Finding a set band gap among crystals that contain lutetium

This entry searches 14 crystals that contain lutetium for one with a band gap of 4.20 eV, within 0.20 eV. Candidates are calculated one by one with HSEsol in VASP. Relaxation of the structures was done earlier, with PBEsol. The mean atomic mass of each candidate is already known:

```
candidate  structure  mean atomic mass (u)
LuIn2BiO6      P-3m1                 70.96
LuYO3           Pnma                 62.37
Lu2HgS4       spinel                 96.97
Lu2YScO6          R3                 57.98
Lu2GaInO6         R3                 63.05
Lu2GaInO6      P-6m2                 63.05
LuCuIN          P3m1                 94.86
LuCuS2          P3m1                 75.66
LuV2BiO8         I-4                 51.15
LuScSi2O7         C2                 35.28
GdLuO3          P3m1                 76.04
LaLuO3          Pnma                 72.38
CsLuScAsC       P4mm                 87.95
Lu2SO2         P-3m1                 82.80
```

For crystals that contain lutetium, earlier results indicate that the band gap is mostly smaller where the mean atomic mass is higher. The search uses this to decide which candidate to try.

1. First candidate: LuCuIN, with 2.25 eV.
2. This is too low. The next candidate is GdLuO3, whose mean atomic mass is lower, at 76.04 u. It gives 5.72 eV.
3. A straight line through the last two results puts the target at a mean atomic mass of about 84.28 u. Of the candidates left, Lu2SO2 comes nearest, with 82.80 u. It gives 4.13 eV.

This crystal meets the target. Done.